Which pressure gives YSc4Al2N7 (R3m) a change in volume per atom of -6.78 %, within 0.20 %? We address this with PBE calculations in VASP 6.6.1. Calculations are available only at 4, 8, 12 and 16 GPa.

The initial setting is 8 GPa. It yields -3.65 %. This value is too high. One run does not show the direction, so we try 12 GPa. It gives -5.25 %. Fitting a straight line to the last two points gives roughly 15.8 GPa. The nearest setting we can use is 16 GPa. It returns -6.72 %. The target, -6.78 %, is thus met within the tolerance. In total the search took three runs.